Which share of Cd replaced by Mg gives the wanted maximum zone-centre vibration frequency for ZnCd2S3 (I-4m2)

To find the share of Cd replaced by Mg that gives ZnCd2S3 (I-4m2) a maximum zone-centre vibration frequency of 367 cm⁻¹ (within 3 cm⁻¹), I ran VASP 6.6.1 with PBEsol at several settings. Keep in mind that the settings are limited to 0, 25, 50, 75 and 100 %.

At 0 %, the result was 311 cm⁻¹. The value from the first run was too low, and that run already used an extreme setting. So the search can only go one way. 50 % comes next and gives 373 cm⁻¹. The runs at 0 % and 50 % bracket the target. Next was 25 %, in between. That gave 366 cm⁻¹. This lies within the tolerance of the target. The search took three runs.